To find out which pressure brought the volume per atom of LiAlSn2P4 (I-4) to 23.476 Å³ (within 0.100 Å³), I did a series of calculations in GPAW 26.7.0 with PBE. I was limited to runs at 0, 1.5, 3 and 6 GPa, so no intermediate settings were tried.

At 6 GPa, the first result was 21.464 Å³.

The result so far was too low, and pressure lowers the volume per atom. That pointed to 3 GPa as the next setting, which gave 22.359 Å³.

Drawing a straight line through the last two results put the target at roughly -0.7 GPa, so I ran the closest available setting, 0 GPa. It gave 23.477 Å³.

The result was within the tolerance, which ended the search after three runs.